### Search among crystals of space group P6_3/mmc that contain carbon for a target density

Which of 11 crystals of space group P6_3/mmc that contain carbon has a density of 6.43 g/cm³, within 0.30 g/cm³? I calculated the density with SevenNet-0 in SevenNet, one candidate at a time.

The table below gives the known mean atomic mass of every candidate.

\begin{tabular}{lr}
\hline
candidate & mean atomic mass (u) \\
\hline
TiW3C2 & 103.9 \\
Nb3Al3C5 & 38.2 \\
Ta3AlC2 & 99.0 \\
V2AlC & 35.2 \\
HfW3C2 & 125.7 \\
Nb2SnC & 79.1 \\
Zr2TaC & 93.9 \\
Zr2GaC & 66.0 \\
Sc2GaC & 42.9 \\
Zr2TlC & 99.7 \\
Zr2SeC & 68.4 \\
\hline
\end{tabular}

Among crystals of space group P6_3/mmc that contain carbon, earlier results show that those with a higher mean atomic mass mostly have a higher density. I used this to guide the choice. The first candidate is HfW3C2, and its density comes out as 15.16 g/cm³. Too high, so I looked for a lower mean atomic mass and took Sc2GaC (42.9 u). The result is 4.09 g/cm³. A straight line through the last two results puts the target at a mean atomic mass of about 60.4 u. Of the remaining candidates, Zr2GaC comes nearest, at 66.0 u. It gives 6.30 g/cm³. This crystal meets the target of 6.43 g/cm³, and I ended the search here.